Find the strain along [0001] under uniaxial stress that brings the mean nearest-neighbour distance of ZrNi6Si6 (P6/mmm) to 2.377 Å within 0.002 Å. Calculations use r2SCAN in VASP. The runs are restricted to -0.75, 0, +0.75 and +1.5 %, and no other settings are available.

We start at 0 % and obtain 2.368 Å.

The current result is too low. Given that stretching a crystal usually moves its atoms apart, +0.75 % is the sensible next choice, and it yields 2.378 Å. That lies within the tolerance, and the search is complete after two runs.